Exercise: screening crystals that contain lutetium by minimum direct gap

Which of 9 crystals that contain lutetium has a minimum direct gap of 3.542 eV, within 0.100 eV? The minimum direct gap is calculated with PBEsol in CP2K 2026.2, one candidate at a time.

Before the search, we gather the volume per atom of each candidate from earlier calculations into a table.

\begin{tabular}{lr}
\hline
candidate & volume per atom (Å³) \\
\hline
LaLuSe3 (C2/m) & 27.57 \\
LuTlSe2 (R-3m) & 27.21 \\
LuAlO3 (Imma) & 9.98 \\
LuScO3 (P3m1) & 11.72 \\
LuScO3 (C2/m) & 12.00 \\
LuVO4 (I4\_1/amd) & 12.68 \\
Lu2TaNbO8 (P2) & 11.68 \\
La2LuAlO6 (P4/mmm) & 12.92 \\
Lu2O3 (C2/m) & 12.76 \\
\hline
\end{tabular}

We can be guided by a trend seen before in crystals that contain lutetium: those with a larger volume per atom mostly have a smaller minimum direct gap. For the first candidate, LuAlO3, we obtain a minimum direct gap of 4.450 eV. Since the value is too high, we look for a larger volume per atom. La2LuAlO6, at 12.92 Å³, gives 0.930 eV. Drawing a straight line through the last two points, we expect the target near a volume per atom of 10.74 Å³. The closest remaining candidate is Lu2TaNbO8, at 11.68 Å³, which yields 3.589 eV. Since this crystal meets the target, the search is finished after three runs.